Searching crystals of space group R3m for a chosen effective hole mass

We ask which of 13 crystals of space group R3m has an effective hole mass of 1.03 mₑ, within 0.05 mₑ. The effective hole mass is calculated with PBE in the unnamed plane-wave code, one candidate at a time. As a starting point, the following table gives the minimum direct gap of each candidate, taken from earlier calculations.

| candidate | minimum direct gap (eV) |
|---|---|
| ZnCdTe2 | 0.623 |
| ZrHf2GeO8 | 2.261 |
| MgPb4Te2Se3 | 0.657 |
| Ga3InP4 | 0.876 |
| ZrSi6C7 | 1.008 |
| BaCaTi2O6 | 2.511 |
| ZnBe3Te2S2 | 1.661 |
| Na3SbSeS3 | 1.659 |
| Ca2Zn3Te3Se2 | 0.593 |
| ScZnTlO4 | 1.018 |
| LiYTe2 | 2.060 |
| Al2In3P5 | 1.179 |
| Hf4SeS7 | 0.555 |

Within crystals of space group R3m, earlier results link a larger minimum direct gap to a larger effective hole mass in most cases, which offers a guide for the search. The search starts with ZnBe3Te2S2, whose effective hole mass is found to be 0.35 mₑ. As the value is too low, the next candidate should have a larger minimum direct gap. For BaCaTi2O6, with 2.511 eV, the calculation gives 1.35 mₑ. The last two results, joined by a straight line, point to a minimum direct gap of about 2.239 eV. We take ZrHf2GeO8, whose minimum direct gap of 2.261 eV is closest, and obtain 1.01 mₑ. That crystal meets the target within the tolerance, so the search concludes here, having taken three runs.